For AlGa2Sb3 (Pm), the strain along [001] under uniaxial stress is sought at which the mean nearest-neighbour distance comes to 2.654 Å, within 0.001 Å. Each run is a calculation with PBEsol in VASP. The set of settings at which calculations were possible is limited to -1, 0, +1 and +2 %.

The starting point is +2 %, for which the calculation returns 2.657 Å. The value obtained so far is too high. Since stretching a crystal usually moves its atoms apart, the next run uses +1 %, which gives 2.654 Å. The result is therefore within the tolerance, and the search concludes.